Which of 12 crystals that contain cerium has a net spin moment per atom of 0.19 μB, within 0.01 μB? The net spin moment per atom is calculated for one candidate at a time with PBEsol in VASP. Previous calculations supply the following values of density of states near the Fermi level:

```
candidate	DOS within 0.2 eV of the Fermi level (states/eV per atom)
CeGa3B3 (R3m)	1.1
LaCeH4 (R-3m)	1.3
CeGaO3 (cubic perovskite)	1.8
Ce2AsICl2 (P4mm)	2.8
LaCeCu4 (F-43m)	1.5
Ce2TiAlO6 (P4/mmm)	1.3
Ce3In (Cu3Au type)	3.3
CePt (Cmcm)	3.1
CeIn3Ag2Rh (P-4m2)	1.3
CeIn3Hg2Rh (P-4m2)	1.2
Ce2CuS4 (I4/mmm)	1.8
CeAl2Ni (Cmcm)	2.1
```

The choice of candidate follows a pattern seen earlier for crystals that contain cerium. Where the density of states near the Fermi level is higher, the net spin moment per atom is mostly larger as well.

For CeIn3Ag2Rh, calculated first, the result is 0.11 μB. The result is below the target. We turn to CeGaO3, whose density of states near the Fermi level is higher at 1.8 states/eV per atom, and obtain 0.20 μB. With a value this close to the target of 0.19 μB, this crystal is the answer, found after two runs.